To find the pressure at which WSeS (P-6m2) has a lattice parameter c of 24.981 Å (within 0.050 Å), I ran a series of PBE+D3(BJ) calculations in the unnamed code. Runs are possible at 0, 1.5, 3 and 4.5 GPa and at no other settings.

At 4.5 GPa, the calculation gives 23.976 Å. Because pressure usually shortens the lattice parameters, and the current value is too low, the appropriate next step is 1.5 GPa. The run there gives 24.526 Å. Linearly, the target would be reached at about -1.0 GPa. The nearest setting available is 0 GPa, and it yields 24.951 Å. This meets the target within the tolerance. The search is complete after three runs.